Finding the pressure at which Be4Te3Se (P-4m2) attains a chosen lattice parameter c

Using GFN1-xTB in tblite, I searched for the pressure at which the calculated lattice parameter c of Be4Te3Se (P-4m2) equals 10.71 Å to within 0.01 Å. Calculations can be carried out only at the following settings: 0, 2, 4 and 6 GPa.

My first run used 6 GPa and gave a value of 10.69 Å. Given that pressure usually shortens the lattice parameters, and that the value so far was too low, the appropriate next setting was 2 GPa. At this setting I found 10.83 Å. Since the results at 2 GPa and 6 GPa bracket the target, I chose 4 GPa, which lies between them. It gave 10.75 Å. Neither 4 GPa nor 6 GPa brought the result within the tolerance, although these adjacent settings bracket the target of 10.71 Å. The best of the two is 6 GPa, at 10.69 Å. By linear interpolation, the target would be met at approximately 5.3 GPa.

Below, each of the runs described above appears in the order in which I performed it.

```
pressure (GPa)  c (Å)
6               10.69
2               10.83
4               10.75
```